Band gap of CaTe (rock salt) as a function of share of Te replaced by Se

For CaTe (rock salt), I searched for the share of Te replaced by Se that gives a band gap of 1.600 eV, within 0.030 eV. The runs used LDA in CP2K. The runs are limited to 0, 25, 50, 75 and 100 %.

At 0 %, the first result is 1.266 eV.

My first run sat at the very end of the available settings. Its value came out too low. So the search can only move in one direction. I ran 25 % next. The result is 1.365 eV.

Drawing a straight line through the last two points puts the target near 84 %. The nearest setting I can use is 75 %. It gives 1.617 eV.

That is close enough to the target of 1.600 eV, and I stopped there.

I have put every run in the table below, in order.

```
share replaced (%)  band gap (eV)
0                           1.266
25                          1.365
75                          1.617
```